For 14 films with (11-20) faces that contain selenium, PET-MAD-S 1.6+D3(BJ) calculations in UPET 0.3.1 determine the surface energy one crystal at a time until one matches 0.529 J/m² within 0.010 J/m². The following table lists the mean nearest-neighbour distance for each candidate, taken from earlier calculations.

```
candidate,crystal structure,film,mean nearest-neighbour distance (Å)
Zn5Te3Se2(11-20),R3m,8.4 Å,2.50
ZnCd2SeS2(11-20),P3m1,4.1 Å,2.37
Zn2TeSe(11-20),P3m1,4.1 Å,2.43
BeSe(11-20),wurtzite,3.7 Å,2.14
ZnHgTeSe(11-20),R3m,4.3 Å,2.51
MgZn4SeS4(11-20),R3m,3.9 Å,2.27
Hg2TeSe(11-20),R3m,6.9 Å,2.68
CdSe(11-20),wurtzite,6.5 Å,2.59
Zn2Cd3Se2S3(11-20),R3m,4.0 Å,2.37
Sc2SeC(11-20),P3m1,5.7 Å,2.19
Cd3TeSeS(11-20),P3m1,6.6 Å,2.58
ZnInAsSe(11-20),R3m,16.7 Å,2.47
Cd2SeS(11-20),P3m1,6.4 Å,2.51
Zn3Se2S(11-20),P3m1,8.0 Å,2.33
```

For films with (11-20) faces that contain selenium, earlier results link a larger mean nearest-neighbour distance to a lower surface energy in most cases, and the choice of the next candidate follows this trend. For ZnInAsSe(11-20), the first candidate, the calculation yields 0.596 J/m². Since the value is too high, we move to a larger mean nearest-neighbour distance and calculate ZnHgTeSe(11-20) (2.51 Å), which yields 0.265 J/m². A linear estimate through the last two results gives a mean nearest-neighbour distance of about 2.48 Å for the target. Zn5Te3Se2(11-20), at 2.50 Å, comes closest among those left and yields 0.473 J/m². The results so far and the search rule suggest that the wanted crystal should have a mean nearest-neighbour distance between 2.47 Å and 2.50 Å. No untried candidate falls in this range, so the search stops here. Across three runs, the closest value is 0.473 J/m², for Zn5Te3Se2(11-20).